# Searching among crystals that contain tin for a chosen maximum zone-centre phonon frequency without LO shift

Our question is which of 14 crystals that contain tin has a maximum zone-centre phonon frequency without LO shift of 276.1 cm⁻¹, allowing a tolerance of 20.0 cm⁻¹. We calculate the maximum zone-centre phonon frequency without LO shift with optB86b-vdW in VASP, one candidate after another.

Before we start, it helps to look at what earlier calculations tell us. The following table gives the mean nearest-neighbour distance for each candidate.

| candidate | structure | mean nearest-neighbour distance (Å) |
|---|---|---|
| SiSn | Pmma | 2.5243 |
| In2Sn | antifluorite | 3.1135 |
| GeSn | zinc blende | 2.6675 |
| SnO | P4/nmm | 2.2427 |
| Li2Sn | antifluorite | 2.8352 |
| ThSn3 | Cu3Au type | 3.3433 |
| Ca3SnO | Pm-3m | 2.5955 |
| NiCuPdSn | Pmmm | 2.6740 |
| NiPt2Sn | P4/mmm | 2.7827 |
| SiSn3C4 | P-43m | 2.0295 |
| Co2NiSn | P4/mmm | 2.6069 |
| CdSn3Pb2Te6 | P4/mmm | 3.1184 |
| Mg2Sn | antifluorite | 2.9362 |
| Re3SnC | Pm-3m | 2.2465 |

For crystals that contain tin, earlier results suggest that a larger mean nearest-neighbour distance usually goes together with a lower maximum zone-centre phonon frequency without LO shift. This gives us a useful hint about which candidate to try next.

1. We begin with CdSn3Pb2Te6, whose maximum zone-centre phonon frequency without LO shift comes out as 125.6 cm⁻¹.
2. Since the result is too low, the next candidate should have a smaller mean nearest-neighbour distance. NiPt2Sn, at 2.7827 Å, gives 193.6 cm⁻¹.
3. A linear estimate from the last two results gives a mean nearest-neighbour distance of about 2.3754 Å. The closest remaining candidate is Re3SnC, at 2.2465 Å. The result is 612.3 cm⁻¹.
4. From a linear estimate based on the last two results, the target lies at a mean nearest-neighbour distance of about 2.6770 Å. Among those left, NiCuPdSn is nearest (2.6740 Å) and gives 225.0 cm⁻¹.
5. Estimate by straight line: mean nearest-neighbour distance ≈ 2.6176 Å. Next Co2NiSn (2.6069 Å): 265.1 cm⁻¹.

So this is the crystal we were looking for, with a result close enough to 276.1 cm⁻¹. The search took five runs.